The aim was to find which of 14 crystals that contain antimony has a minimum direct gap of 0.956 eV to within 0.060 eV. Candidates were calculated one after another with ABINIT 10.8.3 at the G0W0@PBE level. All calculations were performed on geometries previously relaxed with PBE.

The following table gives the known mean atomic mass for each candidate.

<table>
<tr><th>candidate</th><th>structure</th><th>mean atomic mass (u)</th></tr>
<tr><td>TaFeSb</td><td>half-Heusler</td><td>119.5</td></tr>
<tr><td>Al2SbAs</td><td>P-4m2</td><td>62.7</td></tr>
<tr><td>Ca3SbAs</td><td>Pmm2</td><td>63.4</td></tr>
<tr><td>Na2SbH2Cl</td><td>Pm</td><td>34.2</td></tr>
<tr><td>SrMg2Sb2</td><td>P-3m1</td><td>76.0</td></tr>
<tr><td>ScPtSb</td><td>half-Heusler</td><td>120.6</td></tr>
<tr><td>Sb2O3</td><td>P-3m1</td><td>58.3</td></tr>
<tr><td>Al2SbAs</td><td>P3m1</td><td>62.7</td></tr>
<tr><td>K2Ca2SbAs</td><td>P4mm</td><td>59.2</td></tr>
<tr><td>SbF3</td><td>Fm-3m</td><td>44.7</td></tr>
<tr><td>Al2BSb2As</td><td>P3m1</td><td>63.9</td></tr>
<tr><td>KMgSb</td><td>P4/nmm</td><td>61.7</td></tr>
<tr><td>Al2InSb3</td><td>P3m1</td><td>89.0</td></tr>
<tr><td>K2Mg2BiSb</td><td>P4mm</td><td>76.3</td></tr>
</table>

Among crystals that contain antimony, a higher mean atomic mass has been found in earlier results to go mostly with a smaller minimum direct gap, and the selection was guided accordingly.

The first candidate was Na2SbH2Cl, for which a minimum direct gap of 1.820 eV was obtained. This result is too high, so a crystal with a higher mean atomic mass was chosen next: Sb2O3, whose mean atomic mass is 58.3 u. It gave 0.998 eV. With this value, the crystal sought was found, and no further candidates were examined.